Using SevenNet-l3i5 in SevenNet, we will search for the biaxial strain in the (001) plane at which the volume per atom of Sr3ZrHf2O9 (P4/mmm) comes to 13.74 Å³, allowing a deviation of 0.07 Å³. For this question, the allowed settings are -3, -1.5, 0, +1.5 and +3 %. A run at any other setting is not possible.

To begin, a run at -1.5 % yields 14.06 Å³. So far the value is too high. Since stretching a crystal usually gives it more volume, the next setting should lie on the side this points to, so we try -3 %. It gives 13.74 Å³. That is within the tolerance of the target, so the search is finished.